To establish the biaxial strain in the (100) plane at which the mean nearest-neighbour distance of ReW (Cmmm) equaled 2.659 Å to within 0.001 Å, a series of EAM calculations was run in LAMMPS. Only the settings -2, -1, 0, +1 and +2 % were available for the calculations.

The search began at -2 %, which gave 2.656 Å. The value obtained so far was too low. Since stretching a crystal usually moves its atoms apart, the search moved to -1 %, which gave 2.659 Å. With this value within the tolerance, the search ended.